## Screening crystals that contain antimony for a given effective electron mass

The question was which of these 10 crystals that contain antimony reaches an effective electron mass of 0.11 mₑ, give or take 0.01 mₑ. I worked through them one by one with rev-vdW-DF2 in Quantum ESPRESSO. The table below lists the band gap of each candidate, which I took from earlier calculations.

| candidate | structure | band gap (eV) |
|---|---|---|
| LaGe2SbTe5 | P3m1 | 0.6 |
| SrPbSbI | R3m | 1.3 |
| SiSbTe3 | R-3 | 0.4 |
| In2Sb2SeS | Pm | 0.8 |
| Si2Sb2Te3S3 | P1 | 0.6 |
| TaPb2SbO6 | Pmm2 | 0.6 |
| Sb4Se3S3 | Pmc2_1 | 0.9 |
| SiSbTe2S | P1 | 0.6 |
| Bi3Sb3Te3Se4S2 | P1 | 0.5 |
| Sb3As5Se12 | Pm | 0.4 |

From what we already know about crystals that contain antimony, a larger effective electron mass usually comes with a larger band gap. That guided the next pick.

1. The first crystal I calculated was Sb4Se3S3, which gave 0.39 mₑ.
2. The result exceeded the target, and a candidate with a smaller band gap was chosen, LaGe2SbTe5 at 0.6 eV. This gave 0.24 mₑ.
3. Too high. Next I took SiSbTe3, whose band gap is smaller (0.4 eV), and got 0.10 mₑ.

That makes this the crystal I was after, matching 0.11 mₑ closely enough.